One candidate at a time, LDA calculations in SIESTA 5.4.2 are used to find which of 12 crystals of space group P3m1 reaches a minimum optical phonon frequency of 24.7 cm⁻¹, to within 2.0 cm⁻¹. The volume per atom of each candidate, taken from earlier calculations, is listed below.

| candidate | volume per atom (Å³) |
|---|---|
| Re2SeS3 | 16.97 |
| Cd4TeSe2S | 27.92 |
| ZnCdO2 | 13.38 |
| Zn2TeSe | 25.09 |
| AlGa2As3 | 22.53 |
| Zn3CdO4 | 12.43 |
| Ga2CS | 15.62 |
| Zn4TeSe2S | 22.73 |
| Zn2AsBr | 24.14 |
| W2Te2SeS | 21.01 |
| HfSnSe3S | 23.08 |
| Hg4TeSe2S | 28.76 |

In earlier results for crystals of space group P3m1, the minimum optical phonon frequency is mostly lower where the volume per atom is larger. This was taken as a guide for the search among crystals of space group P3m1.

The first candidate is Zn2TeSe. Its minimum optical phonon frequency comes out as 39.8 cm⁻¹.

Above target, hence a candidate with a larger volume per atom: Hg4TeSe2S (volume per atom 28.76 Å³) gives 14.3 cm⁻¹.

From a straight line through the latest two points, a volume per atom of about 27.26 Å³ is expected. Cd4TeSe2S (27.92 Å³) is calculated next: 20.6 cm⁻¹.

Result after three runs: the interval from 25.09 Å³ to 27.92 Å³ is indicated for the volume per atom, but no candidate left untried lies inside it. The nearest value was 20.6 cm⁻¹, found for Cd4TeSe2S. The search is recorded as ending without a match.